Goal of this workflow: among 15 films with (001) faces, find one whose electron affinity is within 0.100 eV of 2.415 eV. The candidates are calculated one at a time in Quantum ESPRESSO at the PBEsol level. For reference, the candidates and their band gaps from earlier calculations are:

\begin{tabular}{lrrr}
\hline
candidate & crystal structure & film & band gap (eV) \\
\hline
LiAlO2(001) & P4\_12\_12 & 11.0 Å & 3.86 \\
CaCl2(001) & Pnnm & 10.3 Å & 5.06 \\
KCl(001) & rock salt & 15.6 Å & 5.04 \\
Hf3SnO8(001) & Immm & 10.2 Å & 1.90 \\
NiWO4(001) & P2/c & 7.4 Å & 0.28 \\
PbSO3(001) & Pnma & 10.2 Å & 3.44 \\
BeO(001) & P4\_2/mnm & 8.1 Å & 5.46 \\
CaSeO4(001) & I4\_1/a & 8.7 Å & 3.53 \\
AgCl(001) & rock salt & 16.3 Å & 0.84 \\
MgNb2O5(001) & Cmcm & 9.8 Å & 0.48 \\
Li3AgHN(001) & – & 10 Å, Ag at the surface & 1.13 \\
MgTa2O6(001) & P4\_2/mnm & 9.2 Å & 2.64 \\
GaN(001) & rock salt & 12.7 Å & 0.17 \\
CaSe(001) & rock salt & 11.8 Å & 2.05 \\
CdSe2O5(001) & C2/c & 13.1 Å & 3.13 \\
\hline
\end{tabular}

The search draws on a trend seen in earlier results for films with (001) faces: a larger band gap mostly comes with a smaller electron affinity. For Hf3SnO8(001), the first candidate, we get 5.089 eV. Above target. Going to a larger band gap, we calculate BeO(001) (5.46 eV) and get 1.596 eV. Going by a straight line through the last two points, the target should sit at a band gap of about 4.63 eV. The best match still available is KCl(001), with 5.04 eV. Its result is 1.210 eV. This did not go as the rule of thumb suggested: KCl(001) took us further from the target, so there is more to it than the band gap. We need to go up, so we try CaSeO4(001), whose band gap of 3.53 eV is smaller. The calculation gives 4.080 eV. Drawing a straight line through the two latest results, we expect the target near a band gap of 4.41 eV. The closest remaining candidate is LiAlO2(001) (3.86 eV), which gives 2.483 eV. That matches 2.415 eV within the tolerance, so this crystal is the one, found after five runs.